## InBSb2 (P3m1): the share of B replaced by Ga required for a prescribed volume per atom

The aim was to find the share of B replaced by Ga that brings the volume per atom of InBSb2 (P3m1) to 25.29 Å³, within a tolerance of 0.30 Å³, on the basis of PBEsol calculations carried out in VASP. Runs can be carried out only at 0, 25, 50, 75 and 100 %, with no intermediate settings.

We began at 100 %, which yields 31.57 Å³. With the first run placed at one end of the range of settings and its result too high, all remaining candidates lie on a single side. Among them, 75 % comes next, and it gives 29.97 Å³. From a straight line through the last two points, the target should lie at roughly 2 %. The run at 0 %, the nearest setting available, yields 25.30 Å³. This agrees with the target of 25.29 Å³ within the tolerance, and the search therefore ends here.